Selection of films with (11-20) faces that contain tellurium by electron affinity

The search seeks, among 10 films with (11-20) faces that contain tellurium, one with an electron affinity of 4.08 eV to within 0.03 eV, calculating each candidate in turn with PBE in the unnamed plane-wave code.

For each candidate, the band gap from earlier calculations is as follows.

```
candidate	crystal structure	film	band gap (eV)
ZnBe3Te2S2(11-20)	R3m	9.6 Å	1.81
CdPbTeS(11-20)	R3m	4.3 Å	2.17
CdHgTeSe(11-20)	P3m1	11.4 Å	0.84
MgHgTeSe(11-20)	R3m	6.7 Å	1.38
Hg3TeS2(11-20)	P3m1	6.6 Å	0.80
HgZnTe2(11-20)	R3m	9.1 Å	1.03
ZnCd3Te2Se2(11-20)	P3m1	11.1 Å	1.26
Cd5Te4Se(11-20)	R3m	6.9 Å	1.43
CdPbTe2(11-20)	R-3m	4.5 Å	1.08
GeSn2Te2Se(11-20)	P3m1	8.7 Å	0.73
```

Earlier results for films with (11-20) faces that contain tellurium show that those with a larger band gap mostly have a smaller electron affinity, which guides the choice of candidates.

Calculation begins with CdPbTe2(11-20), whose electron affinity is 3.86 eV.

To raise the result, CdHgTeSe(11-20), with a smaller band gap of 0.84 eV, is calculated next: 4.39 eV.

The last two results, joined by a straight line, point to a band gap near 0.98 eV. Among those left, HgZnTe2(11-20) at 1.03 eV is closest, and it gives 4.10 eV.

This crystal is therefore the one sought, and the search ends.